Which biaxial strain in the (0001) plane gives Pt3Se5S (P3m1) a density of 9.76 g/cm³? We accept any result within 0.01 g/cm³. To find out, we run PBE+D3(BJ) calculations in GPAW. Only the following settings can be chosen for a run: -1.5, 0, +1.5 and +3 %.

Our starting point is 0 %. There the calculation gives 9.69 g/cm³. The current value is too low. Here the physics helps, since stretching a crystal usually lowers its density. The next setting is therefore −1.5 %. It gives 9.76 g/cm³. We have hit the target within the tolerance. The search is over.